We searched 12 crystals that contain titanium for a crystal whose density of states near the Fermi level equals 0.54 states/eV per atom to within 0.01 states/eV per atom, calculating one candidate at a time with OFR2 in VASP. The geometries used here were taken from earlier relaxations with r2SCAN.

Known values of the mean atomic mass for all candidates were as follows.

\begin{tabular}{lr}
\hline
candidate & mean atomic mass (u) \\
\hline
Ti2Mo2SiGe (P4mm) & 64.7 \\
TiTa2N3 (Amm2) & 75.3 \\
TiCu7 (P-6m2) & 61.6 \\
Ti2SiGe3 (C2) & 57.0 \\
Ti3Cu4 (I4/mmm) & 56.8 \\
Ti2Mo (I4/mmm) & 63.9 \\
Ti3MoSi4 (Pm) & 44.0 \\
Ti4InGeC2 (P-6m2) & 50.4 \\
Ca2Ti2O5 (P4/mmm) & 28.4 \\
Ti2Nb2CN3 (P4mm) & 41.9 \\
Ti2V2SiGe (P4mm) & 49.7 \\
Ti2W2SiGe (P4mm) & 94.0 \\
\hline
\end{tabular}

Among crystals that contain titanium, earlier results showed that the density of states near the Fermi level was mostly higher where the mean atomic mass was higher, and candidates were chosen accordingly.

The search began with Ti2Mo2SiGe, which gave 0.66 states/eV per atom. The next candidate, Ti2SiGe3, was chosen for its lower mean atomic mass of 57.0 u, because the previous value was too high. It gave 0.35 states/eV per atom. Fitting a straight line to the last two points gave a mean atomic mass of roughly 61.7 u for the target. The candidate nearest to this, TiCu7 (61.6 u), gave 0.54 states/eV per atom. With this result, the crystal that was looked for had been found.